The thickness of a film with (0001) faces at which the mean nearest-neighbour distance of Ru (hcp) reaches 2.6039 Å, within 0.0050 Å, was determined by calculations with r2SCAN+rVV10 in VASP 6.6.1. The settings at which runs are possible are limited to 4.3, 8.6, 12.9 and 17.2 Å.

A value of 2.5913 Å was obtained from the first run, at 12.9 Å. Too low a value was obtained, and one run does not show which way to go. A second run at 17.2 Å gave 2.6052 Å. With this result the target of 2.6039 Å is reached within the tolerance, and the search was ended after two runs.